We are looking for a crystal among 10 crystals that contain germanium whose band gap is 1.19 eV, give or take 0.10 eV. Each candidate is calculated separately with HSE06@PBE in GPAW. The geometries come from an earlier relaxation with r2SCAN.

For every candidate, the mean atomic mass is known beforehand and listed here.

<table>
<tr><th>candidate</th><th>mean atomic mass (u)</th></tr>
<tr><td>ZrGeO4 (P-4m2)</td><td>37.98</td></tr>
<tr><td>GeTe (R3m)</td><td>100.11</td></tr>
<tr><td>Ca3GeS (Imma)</td><td>44.98</td></tr>
<tr><td>Si2GeSnO8 (Pmmm)</td><td>31.29</td></tr>
<tr><td>Ba4Ge2Te3Se4S (Pm)</td><td>101.81</td></tr>
<tr><td>HfGeSn2O8 (Pmmm)</td><td>51.38</td></tr>
<tr><td>MgSiGeSnN4 (Cm)</td><td>37.47</td></tr>
<tr><td>SiGeP2O (P2_1)</td><td>35.73</td></tr>
<tr><td>Zr2SiGeO8 (I-4)</td><td>34.26</td></tr>
<tr><td>Ge3SnTe4 (Cm)</td><td>105.88</td></tr>
</table>

The choice is guided by what earlier results show for crystals that contain germanium: where the mean atomic mass is higher, the band gap is mostly smaller.

1. First we calculate GeTe and get 0.74 eV.
2. That is too low, so we move to a crystal with a lower mean atomic mass: Ca3GeS, at 44.98 u. It gives 1.04 eV.
3. The value is below the target, so we go to a lower mean atomic mass. ZrGeO4, with 37.98 u, gives 2.58 eV.

The search stops here with no hit. Judging from the results and the selection rule, the mean atomic mass of the wanted crystal should lie between 37.98 u and 44.98 u, and no candidate left on the list has a mean atomic mass in that window. For reference, the nearest value came from Ca3GeS: 1.04 eV.